# A survey of crystals of 5 elements for a target band gap

To identify, among 11 crystals of 5 elements, a crystal with a band gap of 0.776 eV to within 0.040 eV, revPBE+D3(BJ) calculations in CP2K are carried out for one candidate after another. The following table lists the known mean atomic mass of all candidates.

<table>
<tr><th>candidate</th><th>structure</th><th>mean atomic mass (u)</th></tr>
<tr><td>Ba3Ca3InBiO2</td><td>P-4m2</td><td>88.80</td></tr>
<tr><td>Ga2In2SbAs2P</td><td>Pmm2</td><td>83.96</td></tr>
<tr><td>Rb2InAgBrCl5</td><td>I4mm</td><td>65.08</td></tr>
<tr><td>ZnCd3Hg2Se5S</td><td>P3m1</td><td>102.56</td></tr>
<tr><td>Rb2CdSnIBr5</td><td>Pmmm</td><td>92.85</td></tr>
<tr><td>Rb2InAgBr5Cl</td><td>I4mm</td><td>82.86</td></tr>
<tr><td>AlGaIn4As2P4</td><td>Cm</td><td>69.14</td></tr>
<tr><td>Ba3Ca3GaBiO2</td><td>P-4m2</td><td>84.29</td></tr>
<tr><td>Ca12Bi2Sb3PO3</td><td>Fmm2</td><td>63.96</td></tr>
<tr><td>RbKAl2Ge2O8</td><td>P3</td><td>32.27</td></tr>
<tr><td>Rb2GeSnIBr5</td><td>Pmmm</td><td>88.87</td></tr>
</table>

Among crystals of 5 elements, a higher mean atomic mass has generally gone together with a smaller band gap in earlier results. The search makes use of this. The first candidate is Rb2GeSnIBr5, whose band gap comes out at 0.206 eV. The next candidate, Rb2InAgBr5Cl, has a lower mean atomic mass, namely 82.86 u, since the last result was too low. Its value is 0.262 eV. The value lies below the target, and AlGaIn4As2P4, whose mean atomic mass of 69.14 u is lower, is tried next. The result is 0.732 eV. Of the candidates not yet calculated, Rb2InAgBrCl5, with a mean atomic mass of 65.08 u, lies nearest to the linear estimate of 67.86 u. It gives 0.795 eV. The target of 0.776 eV is matched to within the tolerance, and the search among the crystals stops here.